The band gap of BaZrO3 (cubic perovskite) is to be brought to 2.94 eV, within 0.03 eV, by choice of the isotropic strain. Runs at several settings are calculated with PBE in the unnamed code. Runs may be carried out at -4.3, -0.8, 0 and +3.52 %, and at no other settings.

First, 0 % is tried. This gives 3.18 eV. The value is too high. Since the direction is not yet known, -4.3 % is tried next, and 3.47 eV is obtained. Linear estimation from the last two runs points to about +3.56 %, so +3.52 % is used as the nearest setting. This yields 2.92 eV. The target of 2.94 eV is reached within the tolerance. No further settings were tried.